Calculations at the PBE level with GPAW were used to find the strain along a shortest lattice vector under uniaxial stress for which the electron affinity of WMoS4 (single layer) equals 4.082 eV to within 0.007 eV. Only the settings -1.5, -0.75, 0, +0.75 and +1.5 % could be sampled in the calculations.

The first calculation, performed at 0 %, yielded 4.145 eV. A second run at +0.75 % was made to determine the direction, since the first value was too high. It yielded 4.190 eV.

Linear estimation from the last two runs gives approximately −1.05 %. The calculation was therefore performed at −0.75 %, the nearest setting available, and gave 4.101 eV. The result moved toward the target without reaching it. A run at −1.5 %, further in the same direction, gave 4.065 eV. Although the target of 4.082 eV is bracketed by the results for the neighbouring settings −1.5 % and −0.75 %, both deviate from it by more than the tolerance. The best agreement is found for −1.5 %, with 4.065 eV. By linear interpolation, the target would be reached at roughly −1.15 %.

A complete list of the runs, given in the order of execution, is provided in the table below.

<table>
<tr><th>strain (%)</th><th>electron affinity (eV)</th></tr>
<tr><td>0</td><td>4.145</td></tr>
<tr><td>0.75</td><td>4.190</td></tr>
<tr><td>−0.75</td><td>4.101</td></tr>
<tr><td>−1.5</td><td>4.065</td></tr>
</table>